**Mean nearest-neighbour distance of MnTe (NiAs type) as a function of shear strain between [0001] and [11-20]**

The aim is to set the shear strain between [0001] and [11-20] so that MnTe (NiAs type) reaches a mean nearest-neighbour distance of 2.745 Å, to within 0.002 Å. Calculations with PBEsol in VASP are used for this. We can only run the calculations at 0, +1.12, +2.25 and +3.38 %.

A first calculation at +1.12 % gives 2.769 Å. The result lies above the target, and one run gives no direction. So we also run at +2.25 %, which gives 2.757 Å. Fit a straight line to the last two points. It meets the target at about +3.4 %. So the next run is at +3.38 %, the nearest setting, and gives 2.745 Å. That lies within the tolerance. The search is complete after three runs.